**Locating a target elastic constant C13 among crystals of space group P3m1 that contain aluminium**

A crystal with an elastic constant C13 of 89.16 GPa, within 3.00 GPa, was searched for among 11 crystals of space group P3m1 that contain aluminium. To this end, the elastic constant C13 was computed with UPET 0.3.1, using PET-OMat-S, for one candidate at a time.

Below, the formation energy known from earlier calculations is tabulated for each of the candidates.

```
candidate    formation energy (eV/atom)
Al8P3N5                          -0.868
AlAuTe2                          -0.218
AlSbPN                           -0.012
Al4Ga2SbAs5                      -0.351
Al5GaAs3N3                       -0.468
AlCoAg                            0.060
AlGaIn2As4                       -0.288
Al4GaBN6                         -1.093
AlGaIn2Sb4                       -0.106
Al4Sb3As                         -0.200
Ta3NbAl8                         -0.219
```

The choice of the next candidate was based on earlier results for crystals of space group P3m1 that contain aluminium, according to which a higher formation energy is mostly accompanied by a lower elastic constant C13.

Initially, Al4Ga2SbAs5 was calculated, and its elastic constant C13 was found to be 29.86 GPa.

The value being below the target, the next candidate was Al4GaBN6, which has a lower formation energy (-1.093 eV/atom). It gave 99.59 GPa.

According to a linear estimate, the target corresponded to a formation energy of about -0.982 eV/atom. The next candidate was Al8P3N5 (-0.868 eV/atom), which gave 88.72 GPa.

With this value, the crystal sought was found, and no further candidates were examined.